**Tuning AlAs (zinc blende) to a set minimum direct gap through the strain along [001] under uniaxial stress**

Target: a minimum direct gap of 1.660 eV for AlAs (zinc blende), within 0.010 eV. The strain along [001] under uniaxial stress is varied. Runs use PBE in Quantum ESPRESSO 7.5. Runs are available only at 0, +1.5, +3 and +4.5 %.

At 0 %, the first run gives 1.734 eV. Since the first value was too high and came from an end setting, the search can only move one way. It moves to +1.5 %, which gives 1.656 eV. That is close enough to 1.660 eV. Search done after two runs. An interpolation between the runs puts exactly 1.660 eV at about +1.42 %.